We search 8 crystals of space group C2/m for a maximum zone-centre phonon frequency without LO shift of 176.3 cm⁻¹, within 20.0 cm⁻¹, calculating one candidate at a time with PBEsol in VASP. The following table gives each candidate with its volume per atom, taken from earlier calculations.

```
candidate     volume per atom (Å³)
AlInCu2O4                    11.80
YAl2InN4                     10.84
Bi2Sb2Te3Se3                 30.14
Mg2SiGeO6                     8.67
GaIn2Cu3O6                   12.73
Pb4Te2SeS                    30.05
SnPb2O6                      12.84
Ga2Si2O7                     10.41
```

Earlier results for crystals of space group C2/m show that those with a larger volume per atom mostly have a lower maximum zone-centre phonon frequency without LO shift. This trend guides the choice of candidates.

1. Starting with Ga2Si2O7, the result is 1197.3 cm⁻¹.
2. Being above the target, this calls for a larger volume per atom. Bi2Sb2Te3Se3, at 30.14 Å³, gives 173.4 cm⁻¹.

The crystal matches the target value 176.3 cm⁻¹ within the tolerance, which ends the search.